**Tuning the volume per atom of RbNaS (P4/nmm) by strain along [001] under uniaxial stress**

The target is a volume per atom of 27.53 Å³ for RbNaS (P4/nmm), with a tolerance of 0.01 Å³. We vary the strain along [001] under uniaxial stress and compute each setting with PET-MAD-S 1.6 in UPET 0.3.1. The setup permits runs at -1, -0.5, 0, +0.5 and +1 %. No intermediate or further settings enter the calculation.

The first run, at 0 %, gives 27.58 Å³. The current value is too high. Since stretching a crystal usually gives it more volume, the search moves to −1 %, which gives 27.48 Å³.

A straight line through the last two runs reaches the target at about −0.50 %. The nearest available setting is −0.5 %, and it gives 27.53 Å³. At −0.5 % the value is 27.53 Å³, close enough to 27.53 Å³. The search takes three runs.